Matching a wanted mean nearest-neighbour distance within crystals of space group R-3m

There are 14 crystals of space group R-3m to choose from. We want a mean nearest-neighbour distance of 2.94 Å, with a tolerance of 0.04 Å. SIESTA computes one candidate at a time with WC. The mean atomic mass is known for all candidates. The table gives it.

| candidate | mean atomic mass (u) |
|---|---|
| Rb4Au7Sn2 | 150.62 |
| Bi | 208.98 |
| InAgO2 | 63.67 |
| CaMgO2 | 24.10 |
| Pb8TeSeS6 | 128.53 |
| Si7Sn | 39.41 |
| Ba2CaB2O6 | 39.30 |
| Zn2Al3InO8 | 32.47 |
| Sr3Bi2O8 | 62.22 |
| KCu3O2 | 43.62 |
| ScAlN2 | 24.99 |
| AlAgO2 | 41.71 |
| GaAgO2 | 52.40 |
| K2LiLuCl6 | 47.28 |

We limit the rule to crystals of space group R-3m. For these, earlier results show that a higher mean atomic mass mostly means a larger mean nearest-neighbour distance. The next candidate is chosen accordingly.

The first candidate is InAgO2. Its mean nearest-neighbour distance comes out as 2.11 Å. Too low. The next candidate needs a higher mean atomic mass. We take Rb4Au7Sn2, at 150.62 u. The result is 2.94 Å. This matches the target of 2.94 Å. The crystal sought is found after two runs.